This section searches 11 crystals that contain magnesium for a band gap of 3.3 eV, with a tolerance of 0.2 eV. The band gap is calculated for each candidate in turn, with HSE06 in VASP 6.6.1. For each candidate, the mean atomic mass is already known:

```
candidate	structure	mean atomic mass (u)
MgTiN2	R-3m	25.0
MgGeO3	R-3	29.0
MgHg2Te3	P3m1	134.7
MgGa2SiAs4	I-42m	61.4
MgZnS2	P3m1	38.5
Ca5Mg3C16	Fmmm	19.4
MgCd2S3	Immm	57.6
MgInAgSe3	Cm	80.7
CaMg2AsP	P3m1	38.9
MgO	rock salt	20.2
MgGeAsP	I2_12_12_1	50.7
```

The choice is guided by a trend seen in earlier results for crystals that contain magnesium: those with a higher mean atomic mass mostly show a smaller band gap.

The calculation for MgTiN2, the first candidate, gives 1.3 eV. To bring the value up, a crystal with a lower mean atomic mass is chosen: Ca5Mg3C16, at 19.4 u. It gives 3.3 eV. This crystal is the one that was looked for, so the search ends after two runs.